Let me now determine at which share of Si replaced by Al the volume per atom of RuWSi (P-62m) equals 14.40 Å³ to within 0.07 Å³. I calculate it with PBE, running VASP 6.6.1. For this question I work with the settings 0, 33.3, 66.7 and 100 % only, because those are the ones at which a run can be done.

My first calculation is at 0 %. It gives 14.19 Å³.

My first run used a setting at one end of the range, and the value came out too low. That leaves settings on one side only, so I try 33.3 % next, which gives 14.55 Å³. I end the search without a match. Settings 0 % and 33.3 % bracket 14.40 Å³, yet both miss it by more than the tolerance. I report 33.3 %, the closer one, with 14.55 Å³, and note that linear interpolation puts the target near 19 %.